We ask at which biaxial strain in the (010) plane the mean nearest-neighbour distance of Al2Ga2InP5 (Imm2) reaches 2.41 Å, within 0.01 Å, and answer this with calculations using PET-OMat-S in UPET. We restrict the runs to -3.6, -2.4, -1.2 and 0 %, and no intermediate settings are computed.

At -2.4 %, the first calculation yields 2.37 Å. The current result is too low, and stretching a crystal usually moves its atoms apart. The next run therefore uses 0 % and yields 2.41 Å. This is within the tolerance of the target value, so the search ends.